**The biaxial strain in the (001) plane at which Ba3TiAl2O8 (Cm) reaches a target density**

To find where the density of Ba3TiAl2O8 (Cm) equals 5.187 g/cm³ within 0.005 g/cm³, we vary the biaxial strain in the (001) plane and calculate each setting with PBEsol in Quantum ESPRESSO 7.5. We compute this quantity only at -1, -0.5, 0, +0.5 and +1 %.

We start at 0 % and obtain 5.211 g/cm³.

So far the value is too high. The known trend that stretching a crystal usually lowers its density points toward +1 %, and the run there produces 5.161 g/cm³.

A linear estimate from the last two runs puts the target near +0.48 %, so we run at +0.5 %, the closest available setting, and obtain 5.186 g/cm³.

With this value inside the tolerance around the target of 5.187 g/cm³, the search concludes.